### Finding the share of Pb replaced by Cd that gives PbSe (rock salt) a chosen maximum zone-centre vibration frequency

The question is this. At which share of Pb replaced by Cd does the maximum zone-centre vibration frequency of PbSe (rock salt) reach 135.4 cm⁻¹, within 3.0 cm⁻¹? We answer it with calculations using PBEsol in CP2K 2026.2. The available settings are limited to 0, 25, 50, 75 and 100 %. Other settings cannot be computed.

Our first run is at 75 %. It yields 155.3 cm⁻¹. That is too high. One run does not show which way to go, so a second run follows at 50 %. It gives 134.8 cm⁻¹.

We are now within the tolerance, and the search is complete. Between the runs, an interpolation places exactly 135.4 cm⁻¹ at about 50.7 %.